The task is to find the biaxial strain in the (100) plane at which CaMgF4 (P4/mmm) has a band gap of 6.28 eV. A deviation of 0.01 eV is allowed. Each run uses PBE in VASP 6.6.1. The runs are limited to -2, -1, 0, +1 and +2 %.

We begin with 0 %. This gives 6.14 eV. The result is below the target. We do not yet know the direction. A second run at +1 % gives 6.06 eV.

A straight line through the last two runs reaches the target at about −1.8 %. The nearest available setting is −2 %. It gives 6.27 eV. This result matches 6.28 eV within the tolerance. So the search is complete.